This section describes a search for the biaxial strain in the (001) plane that brings the mean nearest-neighbour distance of TiTaN2 (P4/mmm) to 2.142 Å, within a tolerance of 0.001 Å. All runs used r2SCAN in VASP. The setting can take only the values 0, +0.8, +1.6 and +2.4 %, and no other values were available for the calculations.

We started at 0 %, which gives 2.160 Å.

Because the first run was made at an extreme setting and its value came out too high, the search can move in one direction only. With +1.6 %, the result is 2.148 Å.

A straight line through the last two runs reaches the target at about +2.40 %. The nearest available setting is +2.4 %, which gives 2.142 Å.

The result falls within the tolerance, which completes the search after three runs.